Finding a target band gap among crystals that contain oxygen

The task: among 14 crystals that contain oxygen, find a crystal with a band gap of 4.83 eV, within 0.10 eV. The unnamed code with r2SCAN calculates one candidate after another. For each candidate, the formation energy is already known from earlier calculations:

<table>
<tr><th>candidate</th><th>structure</th><th>formation energy (eV/atom)</th></tr>
<tr><td>Sc2O3</td><td>Pna2_1</td><td>−3.778</td></tr>
<tr><td>NbO</td><td>Pm-3m</td><td>−2.220</td></tr>
<tr><td>Ca2ZrHfO6</td><td>P4/mmm</td><td>−3.438</td></tr>
<tr><td>BaAg2O2</td><td>I4_1/amd</td><td>−1.280</td></tr>
<tr><td>TiSi3O8</td><td>I-42d</td><td>−3.045</td></tr>
<tr><td>GeSnO4</td><td>I4_1md</td><td>−1.794</td></tr>
<tr><td>ThTi2O6</td><td>C2/c</td><td>−3.619</td></tr>
<tr><td>MgZnO2</td><td>P-4m2</td><td>−2.234</td></tr>
<tr><td>YAuO2</td><td>R-3m</td><td>−2.453</td></tr>
<tr><td>La2ScInO6</td><td>P2_1/c</td><td>−3.322</td></tr>
<tr><td>Zr2Pb3O7</td><td>I4/mmm</td><td>−2.375</td></tr>
<tr><td>LuAlO3</td><td>R-3c</td><td>−3.560</td></tr>
<tr><td>SnO2</td><td>P3_221</td><td>−1.449</td></tr>
<tr><td>Ba2BiSbO6</td><td>R-3</td><td>−2.236</td></tr>
</table>

The choice follows a trend from earlier results for crystals that contain oxygen: those with a higher formation energy mostly have a smaller band gap. The first candidate, SnO2, gives 2.40 eV. The value falls short, so the search moves to a lower formation energy. YAuO2, at −2.453 eV/atom, returns 3.02 eV. This is too low, so the next candidate has a lower formation energy: Ca2ZrHfO6, with −3.438 eV/atom. It gives 4.04 eV. A lower formation energy should raise the value, so we try Sc2O3 (−3.778 eV/atom) and find 4.74 eV. So the search ends here, with the crystal it looks for.